# Tuning the density of Sc2Al3GaN6 (Cm) by biaxial strain in the (100) plane

The biaxial strain in the (100) plane is sought at which the density of Sc2Al3GaN6 (Cm) comes to 4.98 g/cm³, to within 0.02 g/cm³. Runs use PET-OMAD-S+D3(BJ) with UPET. The entries for this crystal cover -2, -1, 0, +1 and +2 % and no other settings.

First run: +1 %, giving 4.74 g/cm³.

The value so far is too low. Since stretching a crystal usually lowers its density, the next run uses 0 %, which gives 4.82 g/cm³.

A straight line through the last two runs reaches the target at about -2.0 %. The nearest available setting, -2 %, gives 4.97 g/cm³.

The result lies within the tolerance, and the search stops here.